**Screening crystals of four elements by minimum direct gap**

Which of these 9 crystals of four elements has a minimum direct gap of 0.612 eV, give or take 0.030 eV? We work through them one by one with rev-vdW-DF2 runs in VASP.

From earlier calculations we already know the formation energy for every candidate. Here they are:

```json
[
  {"candidate": "YAlBN3", "structure": "Cmcm", "formation energy (eV/atom)": -0.970},
  {"candidate": "WMo3Te6Se2", "structure": "Cm", "formation energy (eV/atom)": -0.303},
  {"candidate": "ScSb3Te2Se4", "structure": "Cm", "formation energy (eV/atom)": -0.582},
  {"candidate": "AuBiNCl", "structure": "R3m", "formation energy (eV/atom)": 0.357},
  {"candidate": "SrPbSbI", "structure": "R3m", "formation energy (eV/atom)": -1.034},
  {"candidate": "SrPbAsI", "structure": "R3m", "formation energy (eV/atom)": -1.111},
  {"candidate": "SrPbPI", "structure": "R3m", "formation energy (eV/atom)": -1.094},
  {"candidate": "ZrSn2Se4S2", "structure": "P3m1", "formation energy (eV/atom)": -0.734},
  {"candidate": "PtSnP2Se6", "structure": "C2", "formation energy (eV/atom)": -0.137}
]
```

In earlier results for crystals of four elements, those with a higher formation energy mostly showed a smaller minimum direct gap. So we lean on the formation energy when choosing.

1. Run 1 is PtSnP2Se6, and the minimum direct gap comes out as 0.739 eV.
2. Too high, so we chose AuBiNCl, with a higher formation energy of 0.357 eV/atom. It gives 0.606 eV.

That matches 0.612 eV within the tolerance, so this is our crystal.